This search looks through 14 crystals of space group P-6m2 for an elastic constant C11 of 62 GPa, within 10 GPa. I ran MACE-MPA-0 calculations in MACE for one candidate after another.

I start from the mean nearest-neighbour distance of the candidates, which earlier calculations have already determined. The values are listed below.

| candidate | mean nearest-neighbour distance (Å) |
|---|---|
| ZrTa6SiC4 | 2.3045 |
| V3Fe3Sn2 | 2.5269 |
| TiTa6SiC4 | 2.2925 |
| ScGaIn2Te6 | 2.8680 |
| Ti2BrN | 2.3355 |
| Co4WMo3 | 2.6033 |
| Al2Ga2Pd7 | 2.5776 |
| Li2SnPbO4 | 2.1305 |
| Ni3Au3Sn2 | 2.7402 |
| Co2Ni2SiGe | 2.3313 |
| AgAu2Sn | 2.8196 |
| HfTa6SiC4 | 2.3057 |
| Fe2SiGe | 2.3949 |
| TaCo4Mo | 2.4762 |

I guide the choice by a trend seen in earlier results for crystals of space group P-6m2: those with a larger mean nearest-neighbour distance mostly have a lower elastic constant C11.

1. My first calculation was for ScGaIn2Te6. It gave 43 GPa.
2. Since the value falls short of the target, I took AgAu2Sn, whose mean nearest-neighbour distance is smaller at 2.8196 Å. The result was 66 GPa.

With this result inside the tolerance, I have found the crystal, after two runs.